Objective: find the pressure at which the lattice parameter c of ZnCd3Pb2Se6 (P4/mmm) reaches 16.80 Å within 0.01 Å. Each run is a PBEsol calculation in the unnamed code. Runs are available only at the following settings: 0, 0.5, 1, 1.5 and 2 GPa.

The first run is made at 0 GPa and gives 16.90 Å. Because pressure usually shortens the lattice parameters, and the value obtained so far is too high, the search moves to 1 GPa. This run gives 16.83 Å. From a linear estimate the target lies at about 1.43 GPa. At 1.5 GPa, the nearest available setting, the value is 16.79 Å. This meets the target within the tolerance, which concludes the search.